**Selecting among crystals that contain tungsten by density**

Using PBE in VASP 6.6.1, the density was computed candidate by candidate to find, among 13 crystals that contain tungsten, one at 9.651 g/cm³ within 0.400 g/cm³.

The mean atomic mass, already known for every candidate, is listed in the following table.

| candidate | mean atomic mass (u) |
|---|---|
| SrW2 (CdI2 type) | 151.77 |
| NbWS4 (P-43m) | 67.50 |
| TiW2 (P6_3/mmc) | 138.52 |
| WB3 (Cu3Au type) | 54.07 |
| WTe4 (R-3m) | 138.85 |
| Ta5W3 (P-1) | 182.03 |
| HfWSi3 (R-3m) | 89.32 |
| Li2WO3 (P6/mmm) | 40.95 |
| WSe2 (fluorite) | 113.93 |
| Os2W (cubic Laves) | 188.10 |
| TaW2N4 (P3m1) | 86.38 |
| GaW2 (fluorite) | 145.80 |
| RbWF3 (cubic perovskite) | 65.26 |

Previous results on crystals that contain tungsten showed the mean atomic mass and the density mostly rising together, those with a higher mean atomic mass having a higher density. This guided the search.

The first candidate was HfWSi3, with a calculated density of 7.814 g/cm³.

The result fell short of the target, so a candidate with a higher mean atomic mass was calculated next. For WSe2, with 113.93 u, the result was 9.492 g/cm³.

This crystal was accordingly the one sought, and no further candidates were examined after two runs.